Among 14 crystals that contain silver, the aim was to find one with a density of 9.81 g/cm³ within 0.20 g/cm³. The density was calculated for one candidate at a time with PBE in the unnamed plane-wave code.

The mean atomic mass was already known for every candidate and is listed below.

| candidate | structure | mean atomic mass (u) |
|---|---|---|
| LiAg3O2 | Ibam | 60 |
| KAgO | R3m | 54 |
| Ag2CS3 | Cmc2_1 | 54 |
| Co5Ag2 | R-3m | 73 |
| In4CuAg | I422 | 105 |
| InAg9BiSb | P3m1 | 118 |
| In2NiCuAg4 | Pmm2 | 98 |
| AlCu3Ag3Sn | Pm | 82 |
| CdAg2IN | P4/mmm | 94 |
| Ni3Ag3Sn2 | P-4m2 | 92 |
| In3Cu2Ag2Sn | Pmm2 | 101 |
| Hf2FeAgO6 | R3 | 62 |
| LiAgB2C2 | P-3m1 | 27 |
| CuAg2AuSn2 | P-3m1 | 119 |

The choice was guided by earlier results for crystals that contain silver, in which a higher mean atomic mass mostly went with a higher density.

Starting with LiAg3O2, we obtained 6.91 g/cm³.

The result was too low, so a crystal with a higher mean atomic mass was chosen next: In3Cu2Ag2Sn, with a mean atomic mass of 101 u. It gave 8.26 g/cm³.

As the last result was too low, the search moved to a higher mean atomic mass and took CuAg2AuSn2 (119 u), giving 10.04 g/cm³.

According to a linear estimate, the target corresponded to a mean atomic mass of about 117 u. The next candidate was InAg9BiSb (118 u), which gave 9.81 g/cm³.

This crystal was therefore the one sought, and the search ended.